Using MACE-MPA-0 in MACE, the pressure was adjusted from run to run to bring the lattice parameter c of RuMo2Si6 (P-3m1) to 12.08 Å, within 0.01 Å. The available settings are limited to 0, 1.5, 3 and 6 GPa.

The first run, at 0 GPa, gives 12.17 Å. It is known that pressure usually shortens the lattice parameters. As the value at this point was too high, 3 GPa was chosen next and returned 12.12 Å.

A straight line through the last two runs reaches the target at about 5.4 GPa. The nearest available setting is 6 GPa, which gives 12.09 Å. That lies close enough to 12.08 Å, and the search stops after three runs.